Screening crystals that contain oxygen for a target band gap

Among 15 crystals that contain oxygen, a crystal with a band gap of 4.0 eV, within 0.2 eV, is sought. The candidates are calculated individually with PBE+D3(BJ) in VASP. For each candidate, the mean nearest-neighbour distance has already been calculated. These values are as follows.

\begin{tabular}{lr}
\hline
candidate & mean nearest-neighbour distance (Å) \\
\hline
NbAsO4 (Pmn2\_1) & 1.853 \\
ZnBe10CdO12 (P1) & 1.665 \\
Zn2Au2O5 (P-3m1) & 2.146 \\
MgPbO2 (Amm2) & 2.154 \\
VOF3 (P4\_1) & 1.729 \\
ZnBe5O6 (Cm) & 1.661 \\
LiAsO2 (P4mm) & 1.923 \\
VAsO5 (Pmn2\_1) & 1.715 \\
SiGeO4 (C2) & 1.691 \\
Cu3AuO8 (Amm2) & 1.916 \\
Mg3CdO4 (P-43m) & 2.012 \\
KYTiTaO6 (P4mm) & 2.103 \\
MgSn5O6 (Pm) & 2.146 \\
PtIrO4 (P-3m1) & 2.035 \\
AgSbTeO (P3m1) & 2.450 \\
\hline
\end{tabular}

Earlier results for crystals that contain oxygen show that those with a larger mean nearest-neighbour distance mostly have a smaller band gap. This relation guides the choice of the next candidate. For the first candidate, AgSbTeO, the band gap comes out as 0.0 eV. Since the value falls short of the target, the next candidate has a smaller mean nearest-neighbour distance. This is NbAsO4 (1.853 Å), which yields 2.6 eV. The last value being too low, ZnBe5O6 follows, with a smaller mean nearest-neighbour distance of 1.661 Å. It returns 4.1 eV. Since the value is sufficiently close to the target of 4.0 eV, this is the crystal that was being looked for. The search required three runs.